### Finding a crystal with the wanted effective electron mass among crystals that contain magnesium

Among 11 crystals that contain magnesium, we want one whose effective electron mass comes to 0.28 mₑ, within 0.01 mₑ. Calculations run one candidate at a time with PBE+D3(BJ) in GPAW. For the structures, we relied on a prior relaxation with PBEsol. From earlier calculations, the band gap is already known for every candidate:

| candidate | structure | band gap (eV) |
|---|---|---|
| MgSiN2 | R3m | 1.6 |
| MgZnGe2O6 | R3 | 3.0 |
| MgZn2CdS4 | P3m1 | 1.7 |
| MgZnHgTe3 | P3m1 | 0.6 |
| Mg2PCl | P-6m2 | 1.2 |
| Mg2SiGeN4 | P2_1 | 3.5 |
| MgSiO3 | R-3c | 3.8 |
| MgZnCd2Se4 | Amm2 | 1.1 |
| MgZn6HgS8 | P3m1 | 1.2 |
| MgZn3Te4 | I-42m | 1.5 |
| Mg6SbAs2P | Fmm2 | 0.9 |

Among crystals that contain magnesium, a larger band gap has mostly gone with a larger effective electron mass in earlier results. We use that to guide the choice. The first candidate is MgSiO3, and its effective electron mass comes out as 0.37 mₑ. The result is too high, so the next band gap should be smaller. MgZnGe2O6 has 3.0 eV. It gives 0.28 mₑ. This is the crystal we were looking for, so the search stops here.